Target: a Young's modulus of 177.9 GPa, within 5.0 GPa, among 11 crystals that contain magnesium. Each candidate is calculated in turn with SevenNet-0 in SevenNet 0.13.0.

The candidates and their formation energy, taken from earlier calculations:

| candidate | structure | formation energy (eV/atom) |
|---|---|---|
| MgSi2Ge2Sn3N8 | P1 | -0.3193 |
| MgZn3Cd2O6 | C2 | -1.4993 |
| Mg3Bi2 | Pn-3m | -0.1074 |
| CaMgRh4O8 | F-43m | -1.3206 |
| MgTiB2O6 | R-3 | -2.7214 |
| Mg2Zn3O5 | R3m | -1.9414 |
| MgCd2Cu3P4 | P-42m | -0.0573 |
| MgCuO2 | P3m1 | -1.5394 |
| Mg3Zr2O7 | Cmc2_1 | -2.9546 |
| MgZnSi2O6 | I222 | -2.5475 |
| Mg2Si | antifluorite | -0.1079 |

Among crystals that contain magnesium, a higher formation energy has mostly gone with a lower Young's modulus in earlier results. The choice is guided by this. MgZn3Cd2O6 is calculated first. Its Young's modulus comes out as 87.4 GPa. To bring the result up, Mg3Zr2O7 is calculated next, with a lower formation energy of -2.9546 eV/atom. It gives 178.1 GPa. This crystal is the one sought, and the search ends.